Using SIESTA with WC, we calculate the formation energy of 13 crystals of four elements one at a time, until one reaches −1.0535 eV/atom within 0.1000 eV/atom. From earlier calculations, the volume per atom of every candidate is already known:

```
candidate   structure  volume per atom (Å³)
ScGa2InO6          R3                 11.02
BaNiTeS          Pmm2                 24.57
ScAlGa2O6        C2/m                 10.20
Zr2HfPb3O9         Pm                 14.37
Cu2AuAsS4       P-42m                 19.65
Ba2SrCaO8        Immm                 14.63
GaIn3As3N        Pmm2                 23.51
BaSrZr2O6        Amm2                 14.42
GaInBiAs         Pmm2                 30.45
PdPtSiGe       Pmn2_1                 15.62
ZnCd4Te4Se        R3m                 31.37
HfZn2GeO6          R3                 10.61
TaNbH2O6          R-3                  8.89
```

Earlier results for crystals of four elements show that those with a larger volume per atom mostly have a higher formation energy. This guides the choice of candidates. First up is ZnCd4Te4Se: −0.2880 eV/atom. With the result too high, we turn to BaNiTeS, which has a smaller volume per atom (24.57 Å³). Result: −1.0405 eV/atom. That matches the target of −1.0535 eV/atom, and the search among crystals stops here.